# Search among films with (100) faces for a set electron affinity

The aim is to find which of 12 films with (100) faces has an electron affinity of 3.21 eV, to within 0.06 eV. The electron affinity is calculated for one candidate at a time with PBEsol in VASP. For reference, the table below lists the band gap of every candidate from previous calculations.

| candidate | crystal structure | film | band gap (eV) |
|---|---|---|---|
| In2TeS(100) | Pmn2_1 | 6.3 Å | 0.199 |
| Ga2In3P5(100) | C2 | 13.5 Å | 1.130 |
| GaAl3N4(100) | Pmn2_1 | 4.7 Å | 1.834 |
| CaLi2SiO4(100) | I-42m | 7.5 Å | 3.730 |
| MgScSe2I(100) | I-4m2 | 6.4 Å | 0.197 |
| Mg3Zn2HgO6(100) | C2 | 9.8 Å | 1.293 |
| GaInSb2(100) | Pmn2_1 | 6.7 Å | 0.519 |
| In3As2P(100) | Imm2 | 6.4 Å | 0.416 |
| In5As4P(100) | I-4 | 4.8 Å | 0.321 |
| CdHg4S5(100) | Imm2 | 6.2 Å | 1.014 |
| Zn5Se4S(100) | I-4m2 | 5.9 Å | 1.939 |
| Y2Si3N4O3(100) | P-42_1m | 7.6 Å | 1.379 |

Earlier results for films with (100) faces show that those with a larger band gap mostly have a smaller electron affinity, which guides the choice of candidate.

First, In2TeS(100) is calculated: 4.79 eV.

Since this lies above the target, the next candidate is CaLi2SiO4(100), with a larger band gap of 3.730 eV. It gives 3.22 eV.

With this result the crystal sought has been found, and the search ends.